The question is which of 11 crystals that contain oxygen reaches a density of 11.4 g/cm³, with a tolerance of 0.2 g/cm³. PET-OMat-S+D3(BJ) calculations in UPET test one candidate at a time.

Each candidate comes with a known mean atomic mass:

| candidate | mean atomic mass (u) |
|---|---|
| Y2Zr2O7 (Fd-3m) | 42.9 |
| BiVO4 (I4_1/amd) | 54.0 |
| NaBiO2 (P6_3/mmc) | 66.0 |
| MgTi2P2O10 (P2_1/c) | 22.8 |
| Ga4GeO8 (C2/m) | 36.9 |
| Hf2N2O (C2/m) | 80.2 |
| MgZnH4O4 (C2/m) | 15.8 |
| AlAgO2 (P6_3/mmc) | 41.7 |
| LiTaO3 (Cmcm) | 47.2 |
| TaNbAg2O6 (R3) | 58.6 |
| MnH4Cl2O2 (C2/m) | 18.0 |

Among crystals that contain oxygen, a higher mean atomic mass mostly goes with a higher density, according to earlier results. The choice of candidate follows this.

Calculated first, MgZnH4O4 gives a density of 3.2 g/cm³. The result is too low. Next is Hf2N2O, whose mean atomic mass is higher at 80.2 u, and it gives 11.4 g/cm³. It is therefore the crystal that was sought, and no further candidates need checking.